# Finding the pressure that gives Si5Ge2 (Cm) the wanted lattice parameter a

To find at which pressure the lattice parameter a of Si5Ge2 (Cm) comes to 16.823 Å, within 0.010 Å, we ran calculations with Tersoff in LAMMPS 22 Jul 2025. Calculations can be run only at the following settings: 0, 1, 2 and 3 GPa.

The first run, at 3 GPa, gives 16.744 Å. The value so far is too low. Since pressure usually shortens the lattice parameters, the next run moves to 1 GPa, which gives 16.858 Å. The straight line through the last two points crosses the target at about 1.6 GPa. Running at 2 GPa, the closest available setting, gives 16.800 Å. Since 1 GPa and 2 GPa are adjacent settings and their results enclose 16.823 Å without meeting the tolerance, no setting satisfies the search. The nearest result, 16.800 Å, belongs to 2 GPa. Linear interpolation between the two results suggests about 1.6 GPa for 16.823 Å.